Sought: one of 12 crystals of space group P-43m that contain tellurium with a band gap of 1.02 eV, within 0.08 eV. Candidates are calculated one at a time with PBE in VASP. Values of the volume per atom, taken from earlier calculations, are listed for all candidates.

| candidate | volume per atom (Å³) |
|---|---|
| Mg3ZnTe4 | 33.24 |
| Be3IrTe4 | 21.45 |
| Mg3CdTe4 | 34.89 |
| ZnBe3Te4 | 23.93 |
| Zn3CdTe4 | 31.07 |
| Cd3Te5 | 38.96 |
| Mg3BeTe4 | 31.32 |
| Bi4Te3 | 39.24 |
| Be4Te3S | 20.51 |
| LaTe4 | 39.10 |
| MgCd3Te4 | 35.83 |
| PdTe5 | 40.78 |

Earlier results for crystals of space group P-43m that contain tellurium show that a larger volume per atom mostly goes with a smaller band gap. This guides the choice of candidates.

1. Mg3ZnTe4 is calculated first and gives 1.79 eV.
2. This is too high, so the next candidate has a larger volume per atom: LaTe4, with 39.10 Å³. It gives 0.00 eV.
3. Drawing a straight line through the two most recent results points to a volume per atom of roughly 35.76 Å³. Among the candidates left, MgCd3Te4 lies closest, at 35.83 Å³, and its calculation returned 1.01 eV.

This is within the tolerance, and the search stops at this crystal after three runs.